### Search among crystals that contain sulfur for a given minimum direct gap

One candidate at a time, TASK calculations in GPAW 26.7.0 are used to find which of 15 crystals that contain sulfur reaches a minimum direct gap of 3.80 eV, to within 0.10 eV. Prior to these calculations, all structures had been relaxed with r2SCAN.

Known mean atomic masses of the candidates:

\begin{tabular}{lr}
\hline
candidate & mean atomic mass (u) \\
\hline
Ga2S3 (I4\_1md) & 47.13 \\
GaAgHg2Se3S (Cm) & 105.97 \\
Zn6Te3Se2S (P3m1) & 80.42 \\
ZnS (P6\_3mc) & 48.72 \\
LiIrS2 (P-3m1) & 65.82 \\
AlAsS4 (I-4) & 38.36 \\
MgS (P4\_2/mnm) & 28.18 \\
Cu2ZnSnS4 (I-4) & 54.93 \\
NaLuS2 (R-3m) & 65.52 \\
AlAgS2 (R-3m) & 49.74 \\
Zn5HgTe5S (P3m1) & 99.80 \\
NaIrS2 (P-3m1) & 69.83 \\
MgPbSeS (Pmm2) & 85.63 \\
BaS (rock salt) & 84.70 \\
CuSbS2 (Pnma) & 62.36 \\
\hline
\end{tabular}

For crystals that contain sulfur, a higher mean atomic mass has mostly been found together with a smaller minimum direct gap in earlier results. The next candidate was selected on this basis.

LiIrS2 is calculated first: 1.85 eV.

To raise the value, Ga2S3 is calculated (mean atomic mass 47.13 u, lower): 4.04 eV.

From a straight line through the latest two points, a mean atomic mass of about 49.18 u is expected. ZnS (48.72 u) is calculated next: 3.84 eV.

The crystal sought is therefore this one. No further candidates were examined.